Our goal is a volume per atom of 21.03 Å³ for Zn3CdS4 (Pm), within 0.03 Å³, and the setting we can change is the biaxial strain in the (100) plane. We find it by running Stillinger-Weber calculations in LAMMPS 22 Jul 2025. The settings available to us are limited to -2.4, -1.6, -0.8 and 0 %, so the search has to stay within these values.

As a starting point we choose −0.8 %, and the calculation gives 20.83 Å³. At this point the result is too low. Here a basic fact helps us: stretching a crystal usually gives it more volume. Following it, we choose 0 % for the next run and obtain 21.02 Å³. Because this is within the tolerance, the search is finished after two runs.